The mean nearest-neighbour distance of ZnIn2Se4 (I-4) is to reach 2.5365 Å within 0.0010 Å. The biaxial strain in the (001) plane needed is found by calculations with PBE in the unnamed plane-wave code. The available settings are limited to -2, -1, 0, +1 and +2 %.

First run at 0 % gives 2.5412 Å. It is known that stretching a crystal usually moves its atoms apart. With the value too high, this favours -2 %, which gives 2.5309 Å.

The last two runs, joined by a straight line, put the target near -0.9 %. At -1 %, the closest setting available: 2.5360 Å. That matches 2.5365 Å within tolerance, and the search stops here, after three runs.

All runs, in the order made:

\begin{tabular}{lr}
\hline
strain (\%) & mean nearest-neighbour distance (Å) \\
\hline
0 & 2.5412 \\
-2 & 2.5309 \\
-1 & 2.5360 \\
\hline
\end{tabular}